This section describes a search among 11 films with (11-20) faces for an electron affinity of 4.83 eV (tolerance 0.05 eV). Candidates were calculated sequentially with PBE+D3(BJ) in VASP 6.6.1. The atomic positions and cell parameters used were those obtained from a previous r2SCAN relaxation. The table below gives the band gap of each candidate, taken from earlier calculations.

| candidate | crystal structure | film | band gap (eV) |
|---|---|---|---|
| KSrCO3F(11-20) | P-6m2 | 13.1 Å | 3.6 |
| Al4GaSb5(11-20) | R3m | 8.7 Å | 0.8 |
| AlInSbP(11-20) | R3m | 4.3 Å | 1.7 |
| AlGaInAs3(11-20) | P3m1 | 6.2 Å | 0.4 |
| InN(11-20) | wurtzite | 7.1 Å | 0.5 |
| GaInAs2(11-20) | R3m | 6.2 Å | 0.4 |
| Hg3TeS2(11-20) | P3m1 | 6.6 Å | 0.8 |
| AlGa2InSb4(11-20) | R3m | 11.0 Å | 0.6 |
| Ga2BAs3(11-20) | P3m1 | 3.9 Å | 1.7 |
| Cd2PI(11-20) | P3m1 | 8.7 Å | 1.4 |
| Al4Sb3As(11-20) | R3m | 6.4 Å | 0.2 |

Earlier results for films with (11-20) faces show that those with a larger band gap mostly have a smaller electron affinity, and this trend was used to guide the choice of candidates.

The calculation for Cd2PI(11-20), the first candidate, gives 3.91 eV. The value lies below the target. The next candidate, AlGaInAs3(11-20), has a smaller band gap of 0.4 eV and yields 4.68 eV. The last two results, connected by a straight line, point to a band gap of around 0.2 eV. Of those remaining, Al4Sb3As(11-20) lies nearest at 0.2 eV and yields 4.86 eV. Its value matches the target of 4.83 eV within the tolerance, so this is the crystal being looked for.